# Density of LaYAl2O6 (I-42m) as a function of biaxial strain in the (001) plane

At which biaxial strain in the (001) plane does LaYAl2O6 (I-42m) reach a density of 6.019 g/cm³, to within 0.009 g/cm³? This is settled by PBEsol calculations run in VASP. We can run at 0, +0.8, +1.6 and +2.4 %, with nothing in between.

At +2.4 %, the first calculation returns 5.836 g/cm³. With the value too low and the fact that stretching a crystal usually lowers its density, +0.8 % is the next setting to run. It yields 5.960 g/cm³. Drawing a straight line through the two latest results puts the target at about +0.04 %, so 0 % is used as the nearest available setting. Result: 6.022 g/cm³. That is within tolerance, so the search stops here.